Calculations with PBEsol, carried out in VASP, are used to find the biaxial strain in the (0001) plane that brings the in-plane stress of Co3NiGe4 (R3) to 2.638 GPa, within 0.500 GPa. The data cover the settings -1.6, -0.8, +0.8 and +1.6 % and no others.

The first run, at +1.6 %, gives 4.750 GPa.

At this point the value is too high. From physics, more stretching needs more tensile stress, so -0.8 % comes next, with a result of -2.621 GPa.

On a straight line through the previous two results the target falls at about +0.91 %. Running at +0.8 %, the nearest setting, gives 2.460 GPa.

Here the result is close enough to 2.638 GPa to fall within the tolerance, which ends the search.